## Tuning the volume per atom of InN (zinc blende) by biaxial strain in the (001) plane

The biaxial strain in the (001) plane giving a volume per atom of 15.428 Å³ ± 0.010 Å³ for InN (zinc blende) is sought. Runs are made with PET-MAD-S 1.6 in UPET 0.3.1. Only the settings -2.4, -1.6, -0.8 and 0 % are available for calculation.

A first run at 0 % gives 15.593 Å³. The value so far is too high. Since stretching a crystal usually gives it more volume, the next setting was taken on the side this indicates: -0.8 %, which gave 15.514 Å³. The last two runs, joined by a straight line, put the target near -1.67 %. At -1.6 %, the nearest available setting, 15.424 Å³ is obtained. The result lies within the tolerance of the target, so the search was ended after three runs.

All runs described above are listed below in the order in which they were carried out.

```
strain (%)  volume per atom (Å³)
0                         15.593
-0.8                      15.514
-1.6                      15.424
```